The aim is to find the biaxial strain in the (001) plane at which Cs2Sn2Br3Cl3 (Pmm2) has a minimum direct gap of 0.778 eV, to within 0.030 eV. The runs use r2SCAN in the unnamed code. Only the settings -2.4, -1.2, 0, +1.2 and +2.4 % are available, so the search is limited to these values.

The first run, at 0 %, gives 1.140 eV. Too high so far. To learn which way to move, we add a run at -1.2 %, which gives 0.966 eV.

Following a straight line through the two latest results, the target should lie near -2.5 %. The run at -2.4 %, the nearest setting, gives 0.777 eV. The result matches the target within the tolerance, so we stop here.